# Adjustment of the biaxial strain in the (001) plane to reach a chosen density for SrTiO3 (cubic perovskite)

The aim here is to find the biaxial strain in the (001) plane at which SrTiO3 (cubic perovskite) has a density of 5.353 g/cm³, within 0.020 g/cm³, using WC calculations in GPAW 26.7.0. Only the settings -4.5, -3, -1.5 and 0 % are available for runs in this workflow.

We start at 0 %, which gives 5.138 g/cm³. At this point the result is too low. It is known that stretching a crystal usually lowers its density, so the search moves to -1.5 %, obtaining 5.246 g/cm³. The last two runs, joined by a straight line, point to about -3.0 %. Running at the nearest available setting, -3 %, gives 5.356 g/cm³. As this falls within the tolerance, the search is complete after three runs.